An ionisation energy of 4.7 eV, within 0.1 eV, is the target of this search among 16 films with (100) faces. For each candidate, the ionisation energy is obtained from a separate PBE calculation in VASP 6.6.1. The crystal structures used here had been relaxed beforehand with r2SCAN.

Values of band gap from earlier calculations are given for each candidate in the following table.

| candidate | crystal structure | film | band gap (eV) |
|---|---|---|---|
| AlIn2As3(100) | I-4m2 | 10.5 Å | 0.813 |
| LaTaSiGeO8(100) | I-4m2 | 3.5 Å | 1.964 |
| Al2GaAs3(100) | Imm2 | 12.1 Å | 1.033 |
| SnPb2Se3(100) | Immm | 8.5 Å | 0.948 |
| Sc2GaN3(100) | Cmc2_1 | 16.1 Å | 1.043 |
| ZrO2(100) | P4_2/nmc | 5.4 Å | 2.574 |
| PbSbS2Br(100) | C2/m | 20.5 Å | 0.729 |
| Sr2TaGaO6(100) | I4/m | 11.1 Å | 3.259 |
| In3SbAsP(100) | Imm2 | 4.4 Å | 1.004 |
| GeO2(100) | Pbcn | 8.6 Å | 1.946 |
| SiGe5(100) | I-4m2 | 4.0 Å, H-capped | 1.957 |
| GaAlN2(100) | P-4m2 | 4.7 Å | 1.351 |
| MgHg2Te3(100) | I-4m2 | 9.2 Å | 1.013 |
| AlGa4As5(100) | Imm2 | 8.1 Å | 1.075 |
| Mg4ZnO5(100) | C2/m | 17.2 Å | 0.259 |
| SiGe2(100) | C2/m | 11.9 Å, H-capped | 0.975 |

Candidates are selected using a trend found in earlier results for films with (100) faces: those with a larger band gap mostly have a higher ionisation energy.

The first candidate is SiGe2(100), for which an ionisation energy of 4.3 eV is obtained.

The last result falls short of the target. A candidate with a larger band gap is therefore calculated: GaAlN2(100) (1.351 eV), which yields 5.3 eV.

A linear estimate from the last two results places the target near a band gap of 1.125 eV. The closest remaining candidate is AlGa4As5(100), at 1.075 eV, which yields 5.0 eV.

A smaller band gap is sought in the next candidate because the last result lies above the target. This leads to In3SbAsP(100), with 1.004 eV, which gives 4.7 eV.

This crystal is therefore accepted as the one looked for, and the search is concluded.